We search 15 crystals that contain strontium for a mean nearest-neighbour distance of 2.12 Å, with a tolerance of 0.04 Å, calculating one candidate at a time with optB86b-vdW in VASP. The table below lists the mean atomic mass of each candidate, which is already known.

```
candidate                  mean atomic mass (u)
SrSi2Sn2 (P-3m1)                          76.24
SrCaO4 (I422)                             31.95
SrTi2Si2 (P-3m1)                          47.90
SrNb2PbO6 (P4/mmm)                        57.66
SrHfO3 (cubic perovskite)                 62.82
SrZn2Si2 (P-3m1)                          54.91
Sr3SnO (Pm-3m)                            79.51
SrS (rock salt)                           59.84
SrGa2Ag3 (P6/mmm)                         91.78
SrZnSi (P6_3/mmc)                         60.36
SrTiO3 (cubic perovskite)                 36.70
SrCu2O2 (I4_1/amd)                        49.34
Sr2TiSnO6 (Pmm2)                          43.78
SrPt6B2 (P6/mmm)                         142.19
Sr2AuSb (Heusler)                        123.49
```

In earlier results for crystals that contain strontium, crystals with a higher mean atomic mass have usually had a larger mean nearest-neighbour distance. The search makes use of this trend.

Our first candidate, Sr2AuSb, gives 3.39 Å.

Since the value is too high, we try SrTiO3, whose mean atomic mass is lower at 36.70 u. The result is 2.12 Å.

That matches the target of 2.12 Å within the tolerance, and the search is complete after two runs.